The share of Ta replaced by V is sought at which TaN (WC type) has a longitudinal speed of sound of 7.25 km/s within 0.10 km/s. Each run is an HSE06 calculation in the unnamed plane-wave code. The accessible settings are limited to 0, 33.3, 66.7 and 100 %.

The first run, at 66.7 %, gives 8.65 km/s. Too high, with no direction known from one run. A second run at 33.3 % gives 7.58 km/s. Not far enough yet. Continuing to 0 % gives 6.99 km/s. The search ends without a match. Settings 0 % and 33.3 % are neighbours whose results bracket 7.25 km/s, yet both fall outside the tolerance. Closest is 0 %, at 6.99 km/s, and a straight line between the two results meets the target near 15 %.